Exercise: at which biaxial strain in the (001) plane does the density of AlGa2Sb3 (C2/m) reach 6.429 g/cm³, within 0.020 g/cm³? We answer this with r2SCAN calculations in VASP 6.6.1. Consider only -2, -1, 0, +1 and +2 %, since runs at any other setting are not possible here.

Start with 0 %. The result is 6.358 g/cm³. The current result is too low. It is known that stretching a crystal usually lowers its density. The search therefore moves to -1 %, which gives 6.433 g/cm³. Result: -1 %, with 6.433 g/cm³, which is within tolerance of the target 6.429 g/cm³.